# Biaxial strain in the (001) plane that gives MgZn4O5 (C2/m) the wanted mean nearest-neighbour distance

For MgZn4O5 (C2/m), the mean nearest-neighbour distance depends on the biaxial strain in the (001) plane. This search finds the biaxial strain in the (001) plane that gives a mean nearest-neighbour distance of 2.1143 Å, within 0.0004 Å. The calculations are done with PBEsol in the unnamed code. The available settings are limited to -1.5, -1, -0.5 and 0 %.

A first calculation is made at 0 %. It returns 2.1156 Å. The current value is too high. It is known that stretching a crystal usually moves its atoms apart. The search therefore moves to -0.5 %, which gives 2.1145 Å. The result matches the target of 2.1143 Å within the tolerance. No further runs are needed.